The question is which of 14 films with (010) faces has a work function of 5.816 eV, within 0.080 eV. We calculate the work function for one candidate at a time, with PBE in VASP 6.6.1. For each candidate, the mean nearest-neighbour distance is known from previous calculations, as listed here.

| candidate | crystal structure | film | mean nearest-neighbour distance (Å) |
|---|---|---|---|
| WSiGe(010) | Cmcm | 4.0 Å | 2.519 |
| Li2Au3Sn(010) | C2/m | 4.2 Å | 2.649 |
| Ta2Nb2CN3(010) | – | 12 Å, C at the surface | 2.030 |
| PdPtSi2(010) | P2_1/m | 7.2 Å | 2.399 |
| Fe3Co(010) | Cmmm | 8.1 Å | 2.425 |
| TaNbAsP(010) | Imm2 | 10.3 Å | 2.534 |
| Cu2AgSn(010) | P2_1/m | 8.9 Å | 2.669 |
| CrSb2(010) | Pnnm | 3.4 Å | 2.824 |
| CuAgO2(010) | C2/m | 5.7 Å | 1.830 |
| Pb3TeSe2(010) | C2/m | 6.7 Å | 3.069 |
| PtRhO4(010) | Cmmm | 12.9 Å | 1.981 |
| Y2GaSn2As(010) | Amm2 | 8.8 Å | 3.000 |
| PdSe2(010) | Pa-3 | 9.4 Å | 2.475 |
| ScNbSi2(010) | Pmc2_1 | 10.4 Å | 2.532 |

The choice is guided by earlier results for films with (010) faces. In those, crystals with a larger mean nearest-neighbour distance mostly show a smaller work function.

The first calculation, for Pb3TeSe2(010), gives 4.450 eV. Since we are below the target, we move to a smaller mean nearest-neighbour distance. PdSe2(010), at 2.475 Å, gives 4.854 eV. We are below the target and go to a smaller mean nearest-neighbour distance: the calculation for Ta2Nb2CN3(010), with a mean nearest-neighbour distance of 2.030 Å, yields 4.495 eV. The result for Ta2Nb2CN3(010) moved away from the target, against the rule of thumb. So the mean nearest-neighbour distance is not all that counts. We continue the search. We are below the target and go to a smaller mean nearest-neighbour distance: the calculation for CuAgO2(010), with a mean nearest-neighbour distance of 1.830 Å, yields 5.808 eV. This crystal is therefore the one we were looking for, and the search ends after four runs.